Which of 12 crystals of three elements has a mean nearest-neighbour distance of 2.1381 Å within 0.0500 Å? To answer this, candidates were calculated one after another using HSEsol as implemented in VASP 6.6.1.

The following table gives the known mean atomic mass for every candidate.

| candidate | mean atomic mass (u) |
|---|---|
| CsNa2As (Heusler) | 63.5 |
| Sn2PbS3 (P-3m1) | 90.1 |
| Al2TeS (P4/mmm) | 53.4 |
| ZnCdTe2 (Pmc2_1) | 108.2 |
| ZnBeS2 (Pmc2_1) | 34.6 |
| CsNa2Bi (Heusler) | 97.0 |
| TiNiGe (half-Heusler) | 59.7 |
| MgAuSb (half-Heusler) | 114.3 |
| Hg2SeS (P-4m2) | 128.1 |
| KMgF3 (cubic perovskite) | 24.1 |
| Pb2SeS (P-4m2) | 131.4 |
| GaCuS2 (I-42d) | 49.3 |

Earlier results for crystals of three elements show that those with a higher mean atomic mass mostly have a larger mean nearest-neighbour distance, and this trend was used to guide the choice of candidates. Starting with Al2TeS, the calculated mean nearest-neighbour distance is 2.7424 Å. As the result exceeds the target, we turned to ZnBeS2, whose mean atomic mass is lower (34.6 u). The calculated value is 2.1518 Å. Its value matches the target of 2.1381 Å within the tolerance, so this is the crystal being looked for.